**Setting the Fermi velocity of AlAg (R-3m) by biaxial strain in the (0001) plane**

Which biaxial strain in the (0001) plane gives AlAg (R-3m) a Fermi velocity of 9.85 ×10⁵ m/s? A deviation of up to 0.02 ×10⁵ m/s is accepted. The Fermi velocity is calculated with PBEsol in VASP. Runs are possible only at -1.2, 0, +1.2 and +2.4 %.

The first run, at 0 %, gives 10.07 ×10⁵ m/s. The value is too high, and one point gives no direction. A second run at -1.2 % gives 9.85 ×10⁵ m/s. That is within the tolerance, so no further run is needed. Total: two runs.